## How to tune the band gap of ScAlInN3 (P3m1) through the biaxial strain in the (0001) plane

At which biaxial strain in the (0001) plane does the band gap of ScAlInN3 (P3m1) reach 1.623 eV? We allow a tolerance of 0.003 eV and find the answer with PBEsol calculations in VASP. To answer this, we work with a short list of settings: -1, 0, +1 and +2 %. No other settings can be used for the runs.

The first run, at 0 %, gives 1.615 eV. The result is lower than we want, but one run cannot tell us the direction to take. We therefore make a second run at +1 %, which gives 1.630 eV. Here no available setting gives the target. The neighbouring settings 0 % and +1 % give results on either side of 1.623 eV, yet both fall outside the tolerance. The nearest result comes from +1 %, which gives 1.630 eV. If we draw a straight line between the two results, it meets the target at about +0.5 %.